Searching crystals of three elements for a wanted minimum direct gap

Here we ask which of 10 crystals of three elements comes within 0.200 eV of a minimum direct gap of 1.756 eV. Calculations with G0W0@PBE in VASP are run for one candidate after another. For the geometry, we relied on structures that had already been relaxed with PBEsol. The mean atomic mass of the candidates is already available and is listed here.

```json
[
  {"candidate": "LiSbS2 (R-3m)", "mean atomic mass (u)": 48},
  {"candidate": "Cs2SnCl6 (Fm-3m)", "mean atomic mass (u)": 66},
  {"candidate": "BAsO4 (I-4)", "mean atomic mass (u)": 25},
  {"candidate": "Zn2CdTe3 (P3m1)", "mean atomic mass (u)": 104},
  {"candidate": "GaAlAs2 (Pmc2_1)", "mean atomic mass (u)": 62},
  {"candidate": "NaIO4 (I4_1/a)", "mean atomic mass (u)": 36},
  {"candidate": "Ga4As3P (Pm)", "mean atomic mass (u)": 67},
  {"candidate": "MgHfO3 (cubic perovskite)", "mean atomic mass (u)": 50},
  {"candidate": "ScAlO3 (R3m)", "mean atomic mass (u)": 24},
  {"candidate": "TiGeO4 (I-4m2)", "mean atomic mass (u)": 31}
]
```

When choosing among crystals of three elements, it helps that a higher mean atomic mass has mostly gone with a smaller minimum direct gap in earlier results for such crystals. We let this guide the search. The first candidate is MgHfO3, and its minimum direct gap comes out at 2.158 eV. Too high. The next candidate should have a higher mean atomic mass, so we pick GaAlAs2, with 62 u, and get 1.824 eV. That makes this crystal the one we wanted, and the search is done.